Here we search 10 crystals that contain silver for a band gap of 0.325 eV, allowing 0.030 eV. The calculations use vdW-DF3-opt2 in Quantum ESPRESSO and treat one candidate at a time. The crystal structures were not relaxed with the same method. That step had already been done with PBEsol.

The following table shows the mean atomic mass for all candidates, taken as known.

| candidate | mean atomic mass (u) |
|---|---|
| GaAg2BTe4 (I-4) | 101 |
| GaAg2BSe4 (I-4) | 77 |
| AgBiTe2 (R3m) | 143 |
| GaAg2BTe3Se (P1) | 95 |
| GaAg2BTe2Se2 (C2) | 89 |
| AgBiTe2 (P4/mmm) | 143 |
| GaAg2BTeSe3 (P1) | 83 |
| AgBiTe2 (R-3m) | 143 |
| AgAu2 (I4/mmm) | 167 |
| NbAg3Te3Se (R3m) | 110 |

To choose among the candidates, we use a trend seen in earlier results for crystals that contain silver: those with a higher mean atomic mass mostly show a smaller band gap.

We begin with NbAg3Te3Se, which gives 0.926 eV.

This is too high, so we turn to a crystal with a higher mean atomic mass: AgAu2, whose mean atomic mass is 167 u. It gives 0.000 eV.

Since the value is too low, the next candidate should have a lower mean atomic mass. We take AgBiTe2 (R3m), with 143 u, which gives 0.320 eV.

This is close enough to the target, so we have found the crystal in question.